Share of Cl replaced by Br as a control parameter for the ionisation energy of PdPtCl4 (single layer)

Calculations with HSE06 in the unnamed plane-wave code are used to locate the share of Cl replaced by Br at which PdPtCl4 (single layer) has an ionisation energy of 7.132 eV, within 0.020 eV. Before these calculations, all structures were relaxed with PBEsol. Calculations are available only at 0, 25, 50 and 87.5 %.

The initial run is made at 25 % and gives 7.180 eV. The value exceeds the target, but one run alone does not reveal the direction to go. A second run at 50 % gives 7.126 eV. With this result inside the tolerance, the search is complete. The runs, interpolated, suggest that exactly 7.132 eV corresponds to about 47.2 %.